Finding a target formation energy among crystals that contain cadmium

This search looks for a crystal with a formation energy of −0.568 eV/atom, within 0.050 eV/atom, among 10 crystals that contain cadmium. Each candidate in turn gets a PBEsol calculation in SIESTA 5.4.2. From earlier calculations, the mean nearest-neighbour distance of every candidate is already known:

| candidate | mean nearest-neighbour distance (Å) |
|---|---|
| Zn2CdHg2Te5 (Imm2) | 2.744 |
| Cd8Te4Se3S (P3m1) | 2.634 |
| In8CdPd (C222) | 2.785 |
| CaLi4CdSi2 (R-3m) | 2.690 |
| K4CdP2 (R-3m) | 2.895 |
| Cd2HgCl6 (Immm) | 2.569 |
| K4CdAs2 (R-3m) | 2.965 |
| Zn3CdO4 (Pm) | 1.987 |
| ZrCdB2O6 (R-3) | 1.551 |
| MgCdSe2 (I-42d) | 2.590 |

The choice follows a trend in earlier results for crystals that contain cadmium: where the mean nearest-neighbour distance is larger, the formation energy is mostly higher as well.

1. First, we calculate Zn2CdHg2Te5 and obtain −0.224 eV/atom.
2. Since the value is too high, the next choice is Cd2HgCl6, with a smaller mean nearest-neighbour distance of 2.569 Å. The calculation returns −1.117 eV/atom.
3. We next calculate CaLi4CdSi2, whose mean nearest-neighbour distance of 2.690 Å lies nearest to the estimate of about 2.677 Å from a straight line through the last two results. It gives −0.249 eV/atom.
4. A straight line through the last two results puts the target at a mean nearest-neighbour distance of about 2.646 Å. Of the remaining candidates, Cd8Te4Se3S comes nearest (2.634 Å) and gives −0.374 eV/atom.
5. To bring the result down toward the target, we choose a smaller mean nearest-neighbour distance: MgCdSe2 with 2.590 Å, giving −0.874 eV/atom.

No untried candidate has mean nearest-neighbour distance between 2.590 Å and 2.634 Å, which is where the results and the search rule place the wanted crystal. The search therefore ends here. The closest value comes from Cd8Te4Se3S, with −0.374 eV/atom.